Finding the right pressure for a chosen density in CrMoB8 (C2/m)

The goal is a density of 4.966 g/cm³ for CrMoB8 (C2/m), give or take 0.008 g/cm³. The question is what pressure gets there. We use PBE calculations in VASP to find out. Runs were possible at a fixed set of settings only. These were 0, 3, 6 and 9 GPa.

The first run is at 0 GPa. It gives 4.865 g/cm³. It is known that pressure raises the density. With the value too low, the search turns to 3 GPa. The result there is 4.919 g/cm³. Fitting a straight line to the last two runs gives about 5.6 GPa. So the next run is at 6 GPa. It gives 4.971 g/cm³. This is close enough to the target of 4.966 g/cm³. The search stops after three runs.